# Finding a crystal with the wanted minimum direct gap among crystals that contain hydrogen

Using G0W0@LDA in ABINIT, we go through 14 crystals that contain hydrogen one by one, looking for a minimum direct gap of 4.58 eV within 0.20 eV. The crystal structures used here had been relaxed beforehand with PBEsol.

The following table gives the known mean atomic mass of each candidate.

```json
[
  {"candidate": "MgH2", "structure": "rutile", "mean atomic mass (u)": 8.8},
  {"candidate": "AgH", "structure": "wurtzite", "mean atomic mass (u)": 54.4},
  {"candidate": "BaGaSiH", "structure": "P3m1", "mean atomic mass (u)": 59.0},
  {"candidate": "KLiH2S2", "structure": "P-4m2", "mean atomic mass (u)": 18.7},
  {"candidate": "CuH", "structure": "wurtzite", "mean atomic mass (u)": 32.3},
  {"candidate": "KH", "structure": "rock salt", "mean atomic mass (u)": 20.1},
  {"candidate": "Sr2H2BrCl", "structure": "P4mm", "mean atomic mass (u)": 48.8},
  {"candidate": "H4BrN", "structure": "P-43m", "mean atomic mass (u)": 16.3},
  {"candidate": "CaGaSiH", "structure": "P3m1", "mean atomic mass (u)": 34.7},
  {"candidate": "SrGaSiH", "structure": "P3m1", "mean atomic mass (u)": 46.6},
  {"candidate": "SrH2", "structure": "fluorite", "mean atomic mass (u)": 29.9},
  {"candidate": "SrAlGeH", "structure": "P3m1", "mean atomic mass (u)": 47.1},
  {"candidate": "MgH2", "structure": "Imma", "mean atomic mass (u)": 8.8},
  {"candidate": "LiH", "structure": "rock salt", "mean atomic mass (u)": 4.0}
]
```

In earlier results for crystals that contain hydrogen, the ones whose mean atomic mass is higher mostly have a minimum direct gap that is smaller, so the mean atomic mass is a useful guide here. Our first calculation is for MgH2 (Imma) and gives 5.19 eV. Being too high, this points towards a higher mean atomic mass. The candidate H4BrN, with a mean atomic mass of 16.3 u, gives 6.68 eV. The step to H4BrN went against expectations and away from the target. The mean atomic mass alone does not decide the outcome, and we continue from here. Being too high, this points towards a higher mean atomic mass. The candidate CaGaSiH, with a mean atomic mass of 34.7 u, gives 1.79 eV. Following a straight line through the two latest results, we aim for a mean atomic mass of about 24.2 u. That points to KH (20.1 u), which gives 5.90 eV. Drawing a straight line through the last two points, the target should sit at a mean atomic mass near 24.8 u. The closest remaining candidate is SrH2 at 29.9 u, which gives 4.77 eV. So this is the one, and no further candidates need checking.